For ZnGeP2 (I-42d), the biaxial strain in the (110) plane is sought at which the mean nearest-neighbour distance equals 2.3105 Å, with a tolerance of 0.0010 Å. The values are obtained from calculations with HSEsol+SOC in the unnamed plane-wave code. Results can be obtained at -1, -0.5, 0, +0.5 and +1 %, and at no other settings.

An initial calculation at +0.5 % yields 2.3288 Å. The result so far is too high. The relation that stretching a crystal usually moves its atoms apart determines the side on which the search continues, and the calculation at -0.5 % yields 2.3182 Å. A straight line through the last two runs reaches the target at about -1.23 %. The nearest available setting is -1 %, which gives 2.3108 Å. The result is therefore close enough to the target of 2.3105 Å, and the search ends after three runs.